## Locating a crystal with a set mean nearest-neighbour distance among crystals of space group Pm

Sought: one of 11 crystals of space group Pm with a mean nearest-neighbour distance of 2.291 Å, within 0.020 Å. Candidates are calculated one at a time with LDA in VASP 6.6.1. For all candidates the mean atomic mass is known and listed below.

| candidate | mean atomic mass (u) |
|---|---|
| YSc6InN8 | 36.6 |
| Cd8Se7S | 92.8 |
| Mn4Co3IrSi4 | 58.4 |
| CoNi2PtSi4 | 60.5 |
| Co2NiIrGe4 | 82.4 |
| ZrHfTi2Si2Ge2 | 70.9 |
| Mn2Fe5CoB4 | 40.9 |
| Zr6HfTaSi8 | 70.7 |
| NiPt7Si6Ge2 | 108.6 |
| AlBN2 | 16.5 |
| MgZn2CdO4 | 41.4 |

Within crystals of space group Pm, earlier results show mean atomic mass and mean nearest-neighbour distance mostly rising together, a higher mean atomic mass with a larger mean nearest-neighbour distance. This guides the search. First candidate: NiPt7Si6Ge2. Its mean nearest-neighbour distance comes out as 2.387 Å. Too high. Next is a crystal with a lower mean atomic mass: Cd8Se7S, at 92.8 u. It gives 2.581 Å. Against the rule of thumb, Cd8Se7S moved the result away from the target. The mean atomic mass does not decide alone. Going to a lower mean atomic mass because the value is too high: Zr6HfTaSi8, mean atomic mass 70.7 u, result 2.558 Å. This is too high, so the next candidate has a lower mean atomic mass: MgZn2CdO4, with 41.4 u. It gives 1.970 Å. Drawing a straight line through the two most recent results points to a mean atomic mass of roughly 57.4 u. Among the candidates left, Mn4Co3IrSi4 lies closest, at 58.4 u, and its calculation returned 2.280 Å. This is within the tolerance, and the search stops at this crystal after five runs.